Goal: a maximum zone-centre phonon frequency without LO shift of 383 cm⁻¹ for GaP (zinc blende), within 1 cm⁻¹, by adjusting the biaxial strain in the (001) plane. Calculations: PBEsol+D3(BJ), GPAW. I have -3, -2, -1 and 0 % to choose from when setting up runs, and nothing in between.

First run: 0 %, result 376 cm⁻¹. The next run uses -2 % and gives 389 cm⁻¹. I chose it because the first run, made at the extreme setting, gave a result that was too low, so only settings on one side were left. By a straight line through the two latest results the target lies at about -1.1 %. At -1 %, the closest available, I get 383 cm⁻¹. This lies within the tolerance, which ends the search after three runs.

Below is the full list of runs, in the same order as I carried them out.

| strain (%) | max. phonon at Γ, no LO shift (cm⁻¹) |
|---|---|
| 0 | 376 |
| -2 | 389 |
| -1 | 383 |